It was to be determined which of 13 crystals of 5 elements has a shear modulus of 37.4 GPa within 3.0 GPa. Candidates were calculated one after the other using UPET at the PET-OMat-S level. For each candidate, the volume per atom was determined in earlier calculations. These values are listed in the following table.

| candidate | structure | volume per atom (Å³) |
|---|---|---|
| AlGaCo2Cu2Ru2 | P4mm | 12.51 |
| GaAgHg2SeS3 | Cm | 25.37 |
| FeCoNi8PdPt | Pm | 11.75 |
| ZnCd2Hg3Te3S3 | Cm | 30.38 |
| TiAl2GaSb2As2 | Pmm2 | 27.18 |
| Mg4SiGeSn2N8 | P1 | 12.86 |
| Zn2CdHgTe2Se2 | Pc | 29.89 |
| ZnAlCdAgS4 | I-4 | 22.29 |
| AlInB6Sb4P4 | Cm | 17.56 |
| Zn6Cd2TeSeS6 | Pm | 23.21 |
| AlIn3B2Sb3P3 | P31m | 24.08 |
| ZrHfNbCN2 | P4/mmm | 11.88 |
| Mn4Fe3Co4Ni4Cu | I4mm | 11.79 |

The selection is guided by earlier results for crystals of 5 elements, in which a larger volume per atom mostly went with a lower shear modulus.

A first calculation for GaAgHg2SeS3 gave 17.3 GPa. Since the last result was too low, a candidate with a smaller volume per atom was taken. For ZnAlCdAgS4 (22.29 Å³), 23.4 GPa was obtained. A result below the target was obtained, so AlInB6Sb4P4 was selected, having a smaller volume per atom of 17.56 Å³. The calculation gave 37.8 GPa. This crystal is therefore the one that was sought, and the search is ended.